Question: at which share of O replaced by Se does the mean nearest-neighbour distance of Cu2O (Pn-3m) reach 2.23 Å, within 0.02 Å? We answer it with calculations using r2SCAN in the unnamed code. The available settings are 0, 25, 50, 75 and 100 %. There are no runs at any other setting.

First run, at 50 %: 1.90 Å. That is too low, and one run does not tell us which way to go. So a second run at 75 %: it gives 2.07 Å. On a straight line through the last two results, the target sits at about 99 %. At 100 %, the nearest setting, we get 2.24 Å. That is within the tolerance, so the search stops here.

For reference, the runs just described, in the order they were carried out:

| share replaced (%) | mean nearest-neighbour distance (Å) |
|---|---|
| 50 | 1.90 |
| 75 | 2.07 |
| 100 | 2.24 |